**Minimum direct gap across crystals of space group P3m1**

Goal: find, among 14 crystals of space group P3m1, a crystal whose minimum direct gap is 0.58 eV within 0.08 eV. Calculations use PBE in the unnamed plane-wave code, one candidate at a time.

Below, each candidate with its mean atomic mass, which is known beforehand.

| candidate | mean atomic mass (u) |
|---|---|
| Ca3SiSe | 45.46 |
| YScInN3 | 48.45 |
| Cd4Pb2TeS5 | 96.00 |
| Ga2InP3 | 57.86 |
| LiYTeSe | 75.60 |
| ZnBe3Hg2Te6 | 104.93 |
| MgCdS2 | 50.21 |
| Al3GaIn2P6 | 47.18 |
| GaAlP2 | 39.66 |
| Sc2Al3BN6 | 22.14 |
| Mg3ZnHg2Te6 | 108.76 |
| Zn5CdTe6 | 100.41 |
| AlBP2 | 24.93 |
| Mg3SeS2 | 36.00 |

For crystals of space group P3m1, past results show a higher mean atomic mass usually together with a smaller minimum direct gap. Candidates are picked accordingly.

1. A first calculation on Ga2InP3 returns 0.78 eV.
2. The result lies above the target, so the search moves to a higher mean atomic mass. LiYTeSe, at 75.60 u, gives 1.87 eV.
3. Moving on, since the result for LiYTeSe went away from the target and does not fit the tendency. The mean atomic mass does not settle everything. With the value too high, Mg3ZnHg2Te6 comes next for its higher mean atomic mass of 108.76 u, and it gives 0.45 eV.
4. The linear estimate from the last two results is a mean atomic mass of about 105.72 u. Of the crystals left, ZnBe3Hg2Te6, at 104.93 u, is nearest, and it gives 0.58 eV.

Found it. This crystal meets the tolerance after four runs.